Finding the share of Sb replaced by Bi that gives B4SbAsP2 (Pmm2) a chosen lattice parameter b

This page records a search for the share of Sb replaced by Bi at which the lattice parameter b of B4SbAsP2 (Pmm2) comes to 6.788 Å, with a tolerance of 0.003 Å. All runs use r2SCAN in VASP 6.6.1. Any answer must be taken from the settings that can actually be run, which are 0, 33.3, 66.7 and 100 %.

Starting at 100 %, the result is 6.808 Å. The first run used the setting at one end of the range, and its value came out too high. That leaves only the settings on one side, so 66.7 % is tried next. It gives 6.787 Å. That is close enough to the target of 6.788 Å, and the search stops after two runs.